Sought: the pressure that brings the static permittivity of BaZrN2 (P4/nmm) to 22.99, within 0.30. Each run uses r2SCAN in the unnamed code. Only the settings 0, 4, 8 and 12 GPa are available for calculation, and no values in between can be run.

The search begins at 0 GPa, with a result of 30.09. The search began at the limit of the available settings, and the result there was too high. With only one direction left open, the next run took 8 GPa and returned 24.50. Drawing a straight line through the last two results puts the target near 10.2 GPa. The run at 12 GPa, the nearest setting, gives 23.18. This is within the tolerance. The search is complete after three runs.

The following table gathers these runs in the order in which they were made.

```json
[
  {"pressure (GPa)": 0, "static relative permittivity": 30.09},
  {"pressure (GPa)": 8, "static relative permittivity": 24.50},
  {"pressure (GPa)": 12, "static relative permittivity": 23.18}
]
```